**In8Sb7As (Fmm2) and the share of In replaced by Al needed for a target shear modulus**

At which share of In replaced by Al does the shear modulus of In8Sb7As (Fmm2) reach 23.18 GPa, within 0.40 GPa? Calculations with PET-OMAD-S in UPET answer this. Only the settings 25, 50, 87.5 and 100 % are available for calculation.

The search opens at 100 % with a result of 29.68 GPa. The search starts at an extreme setting, and the value there is too high. That leaves only one direction to go. Setting 50 % comes next and yields 23.45 GPa. That is within the tolerance, so the search stops here.